A wanted volume per atom among crystals that contain zinc

Task: among 8 crystals that contain zinc, find one with a volume per atom of 10.756 Å³, within 0.700 Å³. The volume per atom is calculated one candidate at a time with PBEsol in VASP.

Each candidate comes with a known mean atomic mass, as follows:

```
candidate,mean atomic mass (u)
Mn6ZnGaC2 (P4/mmm),48.88
ZnSnSe2 (P3m1),85.51
Zn8Cd3Ag5 (Pm-3m),87.48
ZnIn2GeO6 (P4/mmm),46.36
Zn3GaNi3Pb (Amm2),81.14
ZnHg4Te5 (P1),150.57
Zn4TeSe2S (P-42m),72.39
Zn4Bi2O (I4/mmm),99.35
```

The choice rests on earlier results for crystals that contain zinc. There, the volume per atom is mostly larger where the mean atomic mass is higher.

A first run on Zn4Bi2O returns a volume per atom of 19.152 Å³. Too high. A crystal with a lower mean atomic mass comes next: Zn4TeSe2S, at 72.39 u. It gives 22.893 Å³. Against the tendency, Zn4TeSe2S landed further from the target. Clearly mean atomic mass alone does not decide. To bring the value down, the next candidate has a lower mean atomic mass: ZnIn2GeO6 (46.36 u). It returns 10.909 Å³. The search ends here, after three runs. This crystal is the one sought.